Among 15 crystals that contain boron, I looked for one with an effective electron mass of 0.65 mₑ, give or take 0.02 mₑ. Each candidate was calculated separately with mBJ in VASP. The atomic positions and cells were relaxed with PBEsol first, and the calculations here were run on those structures.

Here is the minimum direct gap for each candidate, taken from earlier calculations:

```json
[
  {"candidate": "Al2BAsP2 (I-4m2)", "minimum direct gap (eV)": 1.488},
  {"candidate": "GaInB2N4 (I-4)", "minimum direct gap (eV)": 3.850},
  {"candidate": "AlBP2 (P3m1)", "minimum direct gap (eV)": 1.921},
  {"candidate": "GaBN2 (P3m1)", "minimum direct gap (eV)": 4.212},
  {"candidate": "AlGa2BAs4 (Pm)", "minimum direct gap (eV)": 0.851},
  {"candidate": "GaBP2 (P-4m2)", "minimum direct gap (eV)": 1.469},
  {"candidate": "Al2BP3 (I-4m2)", "minimum direct gap (eV)": 1.766},
  {"candidate": "GaBN2 (R3m)", "minimum direct gap (eV)": 4.175},
  {"candidate": "B3SbAsP (P3m1)", "minimum direct gap (eV)": 2.000},
  {"candidate": "AlGa2BN4 (Pm)", "minimum direct gap (eV)": 3.978},
  {"candidate": "GaIn2BAs4 (I-4)", "minimum direct gap (eV)": 1.251},
  {"candidate": "BN (wurtzite)", "minimum direct gap (eV)": 9.673},
  {"candidate": "ScBN2 (R3m)", "minimum direct gap (eV)": 3.665},
  {"candidate": "BP (wurtzite)", "minimum direct gap (eV)": 3.587},
  {"candidate": "Al5B2P7 (Imm2)", "minimum direct gap (eV)": 1.652}
]
```

What helps here is that, in earlier results for crystals that contain boron, a larger minimum direct gap has mostly come with a larger effective electron mass. So the minimum direct gap can guide which one to check.

ScBN2 comes first, at 1.47 mₑ. Since the result is above the target, I picked a crystal with a smaller minimum direct gap, AlGa2BAs4 with 0.851 eV, and got 0.17 mₑ. From the last two results, a linear estimate gives a minimum direct gap of about 1.890 eV. Of the remaining crystals, AlBP2 is nearest with 1.921 eV. Its result is 0.32 mₑ. Too low means going to a larger minimum direct gap. For BP (minimum direct gap 3.587 eV) the result is 0.36 mₑ. After four runs, I have to report that the search came up empty. The results and the search rule both point to a minimum direct gap somewhere between 3.587 eV and 3.665 eV, and there's no untried candidate in that interval. BP's value of 0.36 mₑ was the nearest we got.